The goal is a Debye temperature of 406.44 K, within 10.00 K, among 10 crystals of space group Imm2 that contain oxygen. Each candidate is calculated in turn, using SevenNet-l3i5 in SevenNet 0.13.0. Below, every candidate appears with its known mean atomic mass.

\begin{tabular}{lr}
\hline
candidate & mean atomic mass (u) \\
\hline
SrCaHf2O6 & 58.1 \\
SrCaZr2O6 & 40.6 \\
YNbO4 & 41.0 \\
Zn3Sn2O5 & 51.4 \\
HfGa2Cu2SnO8 & 49.4 \\
Hf2SiSnO8 & 52.6 \\
Mg2Hg3O5 & 73.0 \\
NbIr2RuO8 & 58.9 \\
MgSc2ZnAl2O8 & 25.8 \\
AlGaCu2O4 & 36.0 \\
\hline
\end{tabular}

The choice is guided by earlier results for crystals of space group Imm2 that contain oxygen: where the mean atomic mass is higher, the Debye temperature is mostly lower. The first candidate is Hf2SiSnO8, with a Debye temperature of 515.47 K. Too high. Moving to a higher mean atomic mass, we try NbIr2RuO8 (58.9 u) and get 411.12 K. That matches the target of 406.44 K, and the search among crystals stops here.